This section seeks the pressure that brings the mean nearest-neighbour distance of ReMoP2Cl2 (P-6m2) to 2.497 Å, within 0.001 Å. The calculations are done with PBE+D3(BJ) in the unnamed code. Only the settings 0, 1, 2, 3 and 4 GPa were available for the runs.

At 0 GPa, the first run yields 2.501 Å.
It is known that pressure usually brings the atoms closer together. With the present value too high, the next run therefore uses 2 GPa, which yields 2.492 Å.
The last two runs, joined by a straight line, place the target at about 0.9 GPa. At 1 GPa, the nearest setting to that, the result is 2.497 Å.
With this value inside the tolerance, the search is complete after three runs.